## Matching a wanted density among crystals that contain carbon

The task is to find, among 11 crystals that contain carbon, a crystal whose density is 4.110 g/cm³ to within 0.200 g/cm³. Each candidate is calculated in turn with PET-MAD-S 1.6, using UPET. The following table shows the known mean atomic mass of all candidates.

\begin{tabular}{lrr}
\hline
candidate & structure & mean atomic mass (u) \\
\hline
SnC & zinc blende & 65 \\
Ti4TaC5 & R-3m & 43 \\
Nb3C2 & P-3m1 & 61 \\
HfTi2CN2 & I4mm & 52 \\
Si3Ge2C3 & Cmm2 & 33 \\
Ti4GeC3 & P-43m & 38 \\
Si2Ge2SnC & Cm & 55 \\
Ti4Si3C & Fmmm & 36 \\
HfTiSiC & Pmc2\_1 & 67 \\
CdGeCS & Pmm2 & 57 \\
W2Si3C5 & I-4m2 & 51 \\
\hline
\end{tabular}

Among crystals that contain carbon, earlier results show that the density is mostly higher when the mean atomic mass is higher, which gives us a sensible order in which to test the candidates.

1. We start with HfTiSiC, whose density comes out as 8.462 g/cm³.
2. Since we are above the target, the next candidate should have a lower mean atomic mass. We choose Ti4Si3C, whose mean atomic mass is 36 u, and get 4.330 g/cm³.
3. From the last two results, a linear estimate gives a mean atomic mass of roughly 34 u. Among the candidates left, Si3Ge2C3 is nearest with 33 u. The result is 4.136 g/cm³.

The search among the crystals is complete, since this one meets the target of 4.110 g/cm³.